The aim was a density of states near the Fermi level of 1.097 states/eV per atom for TiMoTe4 (P4/mmm), with a tolerance of 0.004 states/eV per atom, reached by varying the biaxial strain in the (001) plane. All runs were done in FLEUR at the WC level. Before these calculations, all structures had been relaxed with PBEsol. Runs were available for -1.5, -0.75, 0, +0.75 and +1.5 %, and only for these.

The search began at 0 %, which gave 1.126 states/eV per atom. Since the result was too high and a single run gave no direction, a second run followed at -1.5 %. The result was 1.155 states/eV per atom. The straight line through the last two points crossed the target at about +1.50 %. At +1.5 %, the nearest setting, the result was 1.067 states/eV per atom. A straight line through the last two runs reached the target at about +0.48 %. The nearest available setting was +0.75 %, which gave 1.097 states/eV per atom. The result lay within the tolerance of the target, so no further runs were made.